# Matching a set band gap across crystals of space group C2/m

This entry searches 15 crystals of space group C2/m for a band gap of 2.881 eV. A deviation of 0.100 eV is accepted. Each candidate is calculated in turn with WC in SIESTA. Each candidate has a formation energy from earlier calculations. These values are collected in the table.

```
candidate   formation energy (eV/atom)
Mo6C5                           -0.049
CdCuS2                          -0.307
ZrTi2N3                         -2.120
Mn3Zn2O8                        -1.867
Ba4TiSnO8                       -2.969
Ni3Sb4                          -0.070
ScAlN2                          -1.847
Ba2LaTaO6                       -3.279
Mg3HgF8                         -3.101
La4Y2O9                         -3.614
TiPtSn2Se8                      -0.527
Ga2O3                           -1.998
Cs4NiPdAs4                      -0.562
ZrHfC2                          -1.047
VW3O8                           -2.227
```

This search draws on earlier results for crystals of space group C2/m. In those, the band gap was mostly smaller when the formation energy was higher. The next candidate is chosen accordingly.

For ZrTi2N3, the first candidate, the band gap is 0.000 eV. The target is higher. Hence La4Y2O9 is tried, whose formation energy is lower at -3.614 eV/atom. Its value is 3.835 eV. The linear estimate from the last two results is a formation energy of roughly -3.242 eV/atom. Ba2LaTaO6, with -3.279 eV/atom, is the closest of those left, and its result is 3.533 eV. The last two results, joined by a straight line, suggest a formation energy of about -2.556 eV/atom. Among those left, VW3O8 (-2.227 eV/atom) is closest, and it gives 0.000 eV. If the last two results are joined by a straight line, the target corresponds to a formation energy of roughly -3.085 eV/atom. Among those not yet calculated, Mg3HgF8 (-3.101 eV/atom) is nearest, and the result is 3.546 eV. The last two results, joined by a straight line, suggest a formation energy of about -2.937 eV/atom. Among those left, Ba4TiSnO8 (-2.969 eV/atom) is closest, and it gives 2.833 eV. This is the crystal sought. The search stops after six runs.